LDA calculations in Quantum ESPRESSO are used to find, among 8 films that contain sulfur, one with a work function of 5.1 eV. A result within 0.1 eV counts as a match. Candidates are calculated one by one. Earlier calculations provide these values of the mean nearest-neighbour distance:

| candidate | crystal structure | film | mean nearest-neighbour distance (Å) |
|---|---|---|---|
| PdS2(010) | Pbca | 11.2 Å | 2.14 |
| IrSbS(100) | Pmn2_1 | 9.6 Å | 2.36 |
| Pb2SeS(010) | C2/m | 10.5 Å | 2.84 |
| Mn3SeS2(010) | Immm | 4.9 Å | 2.38 |
| Pb5SeS4(100) | I4/mmm | 6.3 Å | 2.77 |
| ZrS(001) | P4/nmm | 10.7 Å | 2.54 |
| V5S2O8(100) | – | 11 Å, S at the surface | 1.88 |
| WMoC2S2(010) | Cm | 3.7 Å | 1.88 |

Among films that contain sulfur, those with a larger mean nearest-neighbour distance mostly have a smaller work function. The search uses this as a guide.

The first run is for V5S2O8(100). Its work function is 5.8 eV. Too high. PdS2(010) is chosen next for its larger mean nearest-neighbour distance of 2.14 Å. The result is 5.1 eV. This crystal is the one sought. The search ends.